At which biaxial strain in the (0001) plane does the volume per atom of AlGaIn2O6 (R3) come to 11.04 Å³, within 0.03 Å³? We settle this by calculations with PBEsol in SIESTA. Calculations are available only at the following settings: -4.5, -3, -1.5 and 0 %.

Starting at -4.5 %, the result is 10.51 Å³. With the result too low, we can rely on a simple physical fact: stretching a crystal usually gives it more volume. The setting that this suggests next is -1.5 %, and it gives 10.87 Å³. Drawing a straight line through the two most recent results, the target lies at roughly -0.1 %. At the nearest setting, 0 %, the result is 11.05 Å³. The result lies within the tolerance of the target value, so no further runs are needed.

It is useful to see these runs side by side, so the table below repeats each of them in the order in which it was made.

| strain (%) | volume per atom (Å³) |
|---|---|
| -4.5 | 10.51 |
| -1.5 | 10.87 |
| 0 | 11.05 |